The target is a density of 12.230 g/cm³, within 0.200 g/cm³, among 10 crystals of space group P2/m that contain gold. The density is obtained for one candidate at a time from EAM calculations in LAMMPS. For all candidates, the mean atomic mass is available beforehand. The values are as follows.

```
candidate  mean atomic mass (u)
Ni2AgAu                     106
AgAu2Pt                     174
Ag2Au2Pt                    161
AgAuPt2                     174
NiCu2Au                      96
Fe3Au5                      144
Cu5Au                        86
Ni2CuAu5                    146
Au2PdPt                     174
AuPd                        152
```

Among crystals of space group P2/m that contain gold, a higher mean atomic mass has mostly gone with a higher density in earlier results, and the search makes use of this. The search begins with AgAuPt2, which gives 18.534 g/cm³. Since the value is too high, a candidate with a lower mean atomic mass follows, namely NiCu2Au with 96 u. The calculation gives 12.204 g/cm³. This crystal is therefore the one sought, and the search ends.